Finding the biaxial strain in its plane that gives GeBi2Te4 (single layer) a chosen maximum zone-centre phonon frequency without LO shift

The goal here is to find the biaxial strain in its plane at which GeBi2Te4 (single layer) has a maximum zone-centre phonon frequency without LO shift of 179.8 cm⁻¹, within 0.8 cm⁻¹. We answer this with PBEsol, using the unnamed plane-wave code. Keep in mind that the settings are fixed in advance. Only -1.6, -0.8, 0, +0.8 and +1.6 % can be used.

A first calculation at +1.6 % yields 171.3 cm⁻¹.

The first run used a setting at one end of the range, and its value came out too low. Only settings on one side remain, so the next run uses 0 %. It gives 179.6 cm⁻¹.

That is close enough to 179.8 cm⁻¹, and no further runs are needed.